This search looks among 8 films that contain sulfur for an electron affinity of 3.948 eV, within 0.040 eV, calculating one candidate at a time with LDA in CP2K. Before these calculations, all structures were relaxed with HSE06.

For the candidates, earlier calculations provide the band gap listed here.

```
candidate	crystal structure	film	band gap (eV)
Zn2Cd3Te3S2(11-20)	R3m	4.3 Å	2.236
Bi2SO2(100)	Pnnm	5.7 Å	1.200
Mg2CdSeS2(100)	Cmc2_1	18.5 Å	2.201
YS2(010)	C2/m	6.4 Å	1.422
AlAgHg2S4(100)	I-42m	14.4 Å	0.860
Zn3HgS4(11-20)	P3m1	7.7 Å	1.812
Ag2SnSeS2(100)	Cmc2_1	6.1 Å	1.566
Cd3Hg2SeS4(100)	I-4m2	6.3 Å	0.977
```

Among films that contain sulfur, a larger band gap has mostly gone with a smaller electron affinity in earlier results. The search uses this as a guide.

The search begins with Zn2Cd3Te3S2(11-20), which gives 3.584 eV.

Zn3HgS4(11-20) follows, as its band gap of 1.812 eV is smaller and the last result was too low. The result is 4.297 eV.

Mg2CdSeS2(100) follows, as its band gap of 2.201 eV is larger and the last result was too high. The result is 3.971 eV.

This is within the tolerance of the target, so this crystal is the one sought.